### Searching over pressure for a target volume per atom in GaNiCuPd (F-43m)

Our question: at what pressure does the volume per atom of GaNiCuPd (F-43m) reach 12.3 Å³, within 0.1 Å³? We answer it with CHGNet 0.3.0 calculations in the chgnet package. We can only run the calculation at a fixed set of settings. These are 0, 2.5, 5 and 10 GPa.

The first run is at 0 GPa. It gives 13.0 Å³.
So far the value is too high. Since pressure lowers the volume per atom, the search moves to 5 GPa. That run gives 12.6 Å³.
Draw a straight line through the last two runs. It reaches the target at about 8.7 GPa. The nearest available setting is 10 GPa. It gives 12.3 Å³.
This is within the tolerance, and the search ends. In total we made three runs.